# Pressure required for a given change in volume per atom of Hg2O (Pn-3m)

The target is a change in volume per atom of -2.01 % for Hg2O (Pn-3m), to within 0.20 %. The setting varied is pressure, and each run uses MACE-MPA-0 in MACE. Of all possible settings, only 0.5, 1, 1.5 and 2 GPa are covered by calculations.

At 2 GPa, the starting point, the result is -6.49 %. Too low a value at the very first setting, which lies at one end of the range, leaves settings on one side only. Of these, 1.5 GPa is tried next and gives -5.10 %. On a straight line through the previous two results the target falls at about 0.39 GPa. Running at 0.5 GPa, the nearest setting, gives -1.88 %. Here the result is close enough to -2.01 % to fall within the tolerance, which ends the search.